At which biaxial strain in the (001) plane does the in-plane stress of MgSiN2 (I-42d) come to 2.56 GPa, within 0.30 GPa? Calculations with PET-OMAD-S in UPET 0.3.1 answer this. The data set covers -2.4, -1.2, +1.2 and +2.4 % and no intermediate settings.

First, at +2.4 %: 3.47 GPa.

The value so far is too high. Since more stretching needs more tensile stress, the next run uses +1.2 %, which gives 1.86 GPa. No setting meets the tolerance. The target of 2.56 GPa lies between the results for +1.2 % and +2.4 %, which are neighbouring settings, but neither is close enough. The closer one is +1.2 %, with 1.86 GPa. A straight line between the two results reaches the target at about +1.7 %.